**Finding a crystal with a chosen effective electron mass among crystals that contain nitrogen**

Among 13 crystals that contain nitrogen, one with an effective electron mass of 0.124 mₑ (tolerance 0.020 mₑ) is sought. Each candidate is calculated separately, TPSS in VASP 6.6.1. Geometry relaxation was done separately, with r2SCAN.

Earlier calculations give the band gap of each candidate:

| candidate | band gap (eV) |
|---|---|
| ScGa5N6 (P3m1) | 2.005 |
| NaTaN2 (R-3m) | 1.051 |
| ScAl5N6 (P3m1) | 3.054 |
| Sc2Al3InN6 (Cm) | 1.811 |
| LiTaN2 (R-3m) | 1.405 |
| Li14P2N6O3 (P-3) | 3.908 |
| YAl4InN6 (Cm) | 2.321 |
| YSc2InN4 (Cmmm) | 0.810 |
| ScAlIn2N4 (I-4m2) | 0.858 |
| ZnSiN2 (R3m) | 0.772 |
| YScIn2N4 (I-4m2) | 1.201 |
| GeSn2N4 (P2_1/m) | 0.620 |
| Sc2AlIn3N6 (P2/m) | 0.977 |

In earlier results for crystals that contain nitrogen, band gap and effective electron mass mostly rise together: a larger band gap goes with a larger effective electron mass. The next candidate is chosen on that basis. The first candidate is Li14P2N6O3. Its effective electron mass comes out as 0.626 mₑ. The result is too high. Moving to a smaller band gap, ScGa5N6 at 2.005 eV gives 0.191 mₑ. A straight line through the last two results puts the target at a band gap of about 1.712 eV. Nearest remaining: Sc2Al3InN6 (1.811 eV), which gives 0.579 mₑ. Sc2Al3InN6 does not follow the trend in band gap and moves away from the target. Proceeding with the remaining candidates. To bring the value down, GeSn2N4 is chosen for its smaller band gap (0.620 eV). Result: 0.125 mₑ. The result is close enough to 0.124 mₑ, and the search ends with this crystal.